**Searching crystals that contain molybdenum for a given minimum direct gap**

The task in this entry is to find, among 12 crystals that contain molybdenum, one whose minimum direct gap is 0.713 eV within 0.030 eV. Each candidate is calculated separately with PBE+D3(BJ) in GPAW 26.7.0.

For every candidate I already have the mean atomic mass, as the following table shows.

```
candidate	structure	mean atomic mass (u)
WMoO4	P-3m1	57.3
TiMoN2F4	Amm2	31.0
Mo3TeSe4S	Cm	84.8
Mo4Se7S	R3m	80.7
WMo2Se6	Cm	94.4
MoSe2	R3m	84.6
WMo3Te2Se3S3	Pm	88.3
WMoTe2Se2	P3m1	115.5
WMoSe4	Cc	99.3
WMoTe4	P-6m2	131.7
Mo2TeSe2S	P-3m1	84.9
W3MoTe8	Pmm2	139.0
```

I choose candidates with the help of earlier results for crystals that contain molybdenum: in these, the mean atomic mass and the minimum direct gap mostly move in opposite directions, so a higher mean atomic mass points to a smaller minimum direct gap. A first calculation, for WMoSe4, gives a minimum direct gap of 0.986 eV. That is too high, so I turn to a crystal with a higher mean atomic mass: WMoTe4, whose mean atomic mass is 131.7 u. It gives 0.979 eV. The value exceeds the target. Next comes W3MoTe8, with a higher mean atomic mass of 139.0 u, and it gives 0.727 eV. This is the crystal I was looking for.